For ZnSnAs2 (I-42d), the question is which pressure brings the volume per atom to 25.33 Å³, within 0.10 Å³. This is answered by calculations with PBE in VASP. Runs are limited to 0, 1.5, 3 and 6 GPa, and no intermediate settings are available.

Starting at 0 GPa, we obtain 26.33 Å³. Physically, pressure lowers the volume per atom. As the value so far is too high, the next run was made with 1.5 GPa, which yields 25.64 Å³.

Since the last step moved toward the target but fell short, the next setting is 6 GPa, further along. The result is 24.03 Å³. Drawing a straight line through the two most recent points gives about 2.4 GPa for the target. The closest setting we can use is 3 GPa, and it yields 25.04 Å³. The target of 25.33 Å³ falls between the results obtained for 1.5 GPa and 3 GPa, two adjacent settings, and both miss it by more than the tolerance. The search therefore ends with 3 GPa as the closest setting, at 25.04 Å³. A straight line through the two results reaches the target near 2.3 GPa.